## Adjusting share of Zn replaced by Mg to reach a target lattice parameter b for Zn8TeSeS6 (Cm)

The task is to find the share of Zn replaced by Mg at which Zn8TeSeS6 (Cm) has a lattice parameter b of 3.9990 Å, to within 0.0100 Å. I use PBEsol in VASP for the runs. Only the following settings can be used for a run: 0, 25, 62.5, 87.5 and 100 %.

The run at 100 % comes first and gives 4.0996 Å. Because the first run, at the end of the range, gave a value that was too high, I could only move in one direction. I chose 62.5 % and obtained 3.9982 Å. This result is close enough to the target of 3.9990 Å, and I end the search after two runs. By interpolation between runs, the setting for exactly 3.9990 Å is about 62.8 %.